To find the share of O replaced by S at which WO3 (ReO3 type) has a longitudinal speed of sound of 5.69 km/s (within 0.07 km/s), I ran PET-OMAD-S calculations in UPET 0.3.1. Calculations can only be done at 0, 33.3, 66.7, 83.3 and 100 %.

Starting at 83.3 %, the result is 5.88 km/s.

The result lies above the target, so a second point is needed to find the direction. At 100 % the value is 5.70 km/s. This is close enough to 5.69 km/s, and the search ends after two runs.